Target: lattice parameter c of MnCoNi6 (R-3m) equal to 19.0418 Å ± 0.0200 Å, varying the pressure. Method: MEAM, run in LAMMPS. Calculations are available only at the following settings: 0, 4, 8 and 16 GPa.

Run 1: at 0 GPa, result 19.5270 Å. The setting 8 GPa is chosen next, since the value so far is too high and pressure usually shortens the lattice parameters. The calculation at 8 GPa gives 19.2697 Å. A straight line through the two most recent runs puts the target at roughly 15.1 GPa. The next run uses 16 GPa, the closest possible setting, and yields 19.0545 Å. The result lies within the tolerance, so the search ends here.